# Elastic constant C11 of crystals that contain nitrogen: search for a target value

The aim is a crystal among 14 crystals that contain nitrogen whose elastic constant C11 is 182 GPa, within 10 GPa. The elastic constant C11 is obtained with PET-OMAD-S in UPET for one candidate after another. Below is the formation energy of each candidate, taken from earlier calculations.

| candidate | formation energy (eV/atom) |
|---|---|
| In3As2N (I-4m2) | 0.02 |
| ZrHfTi2Nb2N6 (P3m1) | −1.69 |
| Ge2SnN4 (R3m) | −0.02 |
| Sc3ZrN4 (Pm-3m) | −2.11 |
| ScAl2Ga3N6 (P3m1) | −1.06 |
| LiZnN (half-Heusler) | −0.36 |
| CuRh2N2Cl2 (R3m) | 0.10 |
| Ga2In3AsN6 (P3m1) | 0.00 |
| Sc2CuSiN4 (P-6m2) | −0.84 |
| Ba2ScVN4 (P4mm) | −1.20 |
| Hf3Ta2Nb2N7 (R3m) | −1.48 |
| Sc3GaIn4N8 (P3m1) | −0.72 |
| Al3Ga2BN6 (P3m1) | −0.99 |
| TaWMoN3 (P-6m2) | −0.73 |

Earlier results for crystals that contain nitrogen show that those with a higher formation energy mostly have a lower elastic constant C11. This trend guided the choice of candidates.

For Al3Ga2BN6, the first candidate, the elastic constant C11 comes out as 287 GPa.

The target lies below this value, so LiZnN, at a higher formation energy of −0.36 eV/atom, is calculated next: 286 GPa.

The result exceeds the target. CuRh2N2Cl2, whose formation energy is higher at 0.10 eV/atom, follows and gives 185 GPa.

CuRh2N2Cl2 yields 185 GPa and ends the search after three runs.